# Searching crystals of three elements for a given effective hole mass

The task is to find a crystal with an effective hole mass of 0.47 mₑ, within 0.06 mₑ, among 11 crystals of three elements. Each candidate is calculated separately with r2SCAN in VASP.

The following table gives the band gap of the candidates. The values come from earlier calculations.

| candidate | structure | band gap (eV) |
|---|---|---|
| Si7GeSn2 | Cm | 0.47 |
| Ag3SI | R3 | 0.96 |
| Y2GeTe4 | I-4m2 | 0.68 |
| Sr2ICl3 | P-6m2 | 3.50 |
| SrCaO2 | P4/mmm | 3.83 |
| AlInS3 | Cc | 2.20 |
| Ge4Te3Se | Cm | 0.45 |
| Sc2Sn2O7 | Fd-3m | 3.57 |
| NaBiSe2 | P3m1 | 1.51 |
| Ag2BiO3 | Pnn2 | 0.96 |
| Rb2TeBr6 | Fm-3m | 2.14 |

In earlier results for crystals of three elements, the band gap and the effective hole mass mostly rise together, so a larger band gap points to a larger effective hole mass. This rule informs the choice.

1. For Rb2TeBr6, the first candidate, the calculation yields 1.56 mₑ.
2. Since the value is too high, the next candidate should have a smaller band gap. For Ge4Te3Se (0.45 eV), the result is 0.15 mₑ.
3. The result falls short of the target. We therefore turn to Ag3SI, whose band gap of 0.96 eV is larger. Its value is 1.19 mₑ.
4. A straight line through the last two results puts the target at a band gap of about 0.61 eV. Among the remaining candidates, Y2GeTe4 comes nearest with 0.68 eV, and it gives 0.44 mₑ.

This meets the target of 0.47 mₑ within the tolerance. The crystal sought has been found after four runs.